Screening crystals of space group I4mm that contain oxygen by electronic permittivity

The task is to find which of 16 crystals of space group I4mm that contain oxygen has an electronic permittivity of 10.53, within 0.30. The electronic permittivity is calculated with PBE in VASP 6.6.1, one candidate at a time. Earlier calculations give the band gap of every candidate. These values are collected in the following table.

```
candidate   band gap (eV)
ScBiSO2              1.69
RbKHgO2              2.04
HfTiPb2O6            2.31
SrMgTi2O6            2.53
SrTi2PbO6            2.07
Ti2GePbO6            1.70
BaSrZr2O6            3.25
ScBiSeO2             1.25
LaLu3Cl4O4           4.33
YGaPbO4              1.59
ScBiTeO2             0.59
MgTi2PbO6            2.23
SrCaTi2O6            2.03
CaTi2PbO6            2.09
La3LuCl4O4           4.18
SrYGaO4              3.76
```

Earlier results for crystals of space group I4mm that contain oxygen show that those with a larger band gap mostly have a lower electronic permittivity. This guides the choice of the next candidate.

The first candidate is SrMgTi2O6, whose electronic permittivity comes out as 4.30.

The result lies below the target. We therefore turn to a crystal with a smaller band gap, namely ScBiTeO2 (0.59 eV), and obtain 13.27.

A straight line through the last two results puts the target at a band gap of about 1.18 eV. Of the remaining candidates, ScBiSeO2 comes nearest, at 1.25 eV, and it gives 10.57.

This crystal satisfies the search, which ends here after three runs.